The aim is a minimum direct gap of 2.664 eV for NaLaTi2O6 (P4/mmm), within 0.004 eV. The pressure required is searched for with r2SCAN in VASP 6.6.1. Calculations are available for 0, 2.5, 5, 7.5 and 10 GPa only.

The search is started at 0 GPa, which gives 2.642 eV. Since the value at the extreme setting was already too low, the search is limited to the settings on one side. 5 GPa is tried next and gives 2.688 eV.

A straight line through the last two runs reaches the target at about 2.4 GPa. The nearest available setting, 2.5 GPa, gives 2.666 eV. The target is thus met within the tolerance after three runs.